Candidates among crystals of two elements with a prescribed elastic constant C11

We sought, among 10 crystals of two elements, one with an elastic constant C11 of 107 GPa, within 10 GPa. The elastic constant C11 was calculated for one candidate at a time, using PBEsol in the unnamed plane-wave code. As a starting point, the following table gives the mean nearest-neighbour distance of each candidate from earlier calculations.

| candidate | structure | mean nearest-neighbour distance (Å) |
|---|---|---|
| VB2 | P6/mmm | 1.91 |
| AlFe7 | I4/mmm | 2.41 |
| Nb3Sb | Pm-3n | 2.70 |
| In2Se3 | P-3m1 | 2.70 |
| PdTe2 | Pa-3 | 2.72 |
| WP | WC type | 2.45 |
| HfO2 | Pa-3 | 2.10 |
| Cu3W4 | P6/mmm | 2.48 |
| Sc2O3 | P-3m1 | 2.09 |
| CaLa | CsCl type | 3.65 |

In earlier results for crystals of two elements, those with a larger mean nearest-neighbour distance were mostly found to have a lower elastic constant C11, and the candidates were selected accordingly.

We began with HfO2, whose elastic constant C11 comes out as 408 GPa. Being too high, the value calls for a larger mean nearest-neighbour distance. For Nb3Sb, with 2.70 Å, the result is 336 GPa. Next, CaLa was chosen for its larger mean nearest-neighbour distance of 3.65 Å, since the previous value was too high. It yields 34 GPa. Next, PdTe2 was chosen for its smaller mean nearest-neighbour distance of 2.72 Å, since the previous value was too low. It yields 131 GPa. With the results in hand and the search rule applied, the wanted crystal is expected to have a mean nearest-neighbour distance between 2.72 Å and 3.65 Å. Among the candidates not yet tried, none lies in that range, and the search therefore ends here. The closest value was found for PdTe2, namely 131 GPa.